## A crystal with the target degree of spin polarisation near the Fermi level among crystals that contain nickel

I looked for a crystal among 12 crystals that contain nickel whose degree of spin polarisation near the Fermi level is 69 %, allowing 1 % either way, using r2SCAN in the unnamed plane-wave code on one candidate at a time. Below is the mean nearest-neighbour distance of each candidate, taken from earlier calculations.

| candidate | structure | mean nearest-neighbour distance (Å) |
|---|---|---|
| Fe3Ni2 | C2/m | 2.42 |
| Fe5Co4Ni | P4/mmm | 2.46 |
| CoNi | CsCl type | 2.42 |
| Fe5Co2Ni2Pt | P4mm | 2.48 |
| CaNiF3 | cubic perovskite | 2.20 |
| CoNi3Cu4 | R3m | 2.47 |
| Co7Ni2 | P-31m | 2.46 |
| NiCuO2 | R-3m | 1.84 |
| Ni4PdPt2 | R3m | 2.54 |
| SrVNiAs2 | I-4m2 | 2.59 |
| SrNi2O3 | Cmmm | 1.98 |
| NiAu2Pt | P-6m2 | 2.71 |

The choice is guided by earlier results for crystals that contain nickel, where a larger mean nearest-neighbour distance has mostly come with a lower degree of spin polarisation near the Fermi level.

For NiCuO2, the first candidate, I get 100 %. The result is too high. Next is CaNiF3, whose mean nearest-neighbour distance is larger at 2.20 Å, and it gives 70 %. The result for CaNiF3 is 70 %, which meets the target. In total I made two runs.